Here are 12 crystals that contain tungsten. We want one whose formation energy comes to -2.80 eV/atom, within 0.10 eV/atom. Candidates are calculated one after another with LDA in VASP 6.6.1.

The following table lists the known mean atomic mass of each candidate:

```
candidate          mean atomic mass (u)
TiWO5 (Pmn2_1)                     44.5
RhW (P4/mmm)                      143.4
TaW2N3 (P-6m2)                     98.4
TiWSi2 (Pmm2)                      72.0
Ta2W3C2N3 (Pm)                     97.9
ZrWO5 (I4mm)                       50.7
ZrWO5 (Pmn2_1)                     50.7
TaNbW2Se8 (P-6m2)                 106.1
ZrWSi2Ge2 (Amm2)                   79.4
WSeO6 (P6/mmm)                     44.9
Al2WMoN4 (P3m1)                    48.7
Nb2W2Mo (C2/m)                    129.9
```

For crystals that contain tungsten, the mean atomic mass and the formation energy tend to rise together. Earlier results show that a higher mean atomic mass mostly means a higher formation energy. The search follows that hint.

The first candidate is Ta2W3C2N3. Its formation energy comes out at -0.84 eV/atom. This is above the target. A candidate with a lower mean atomic mass should help, and TiWO5 has one, at 44.5 u. Its result is -2.80 eV/atom. That result is close enough to the target of -2.80 eV/atom. The search ends with this crystal.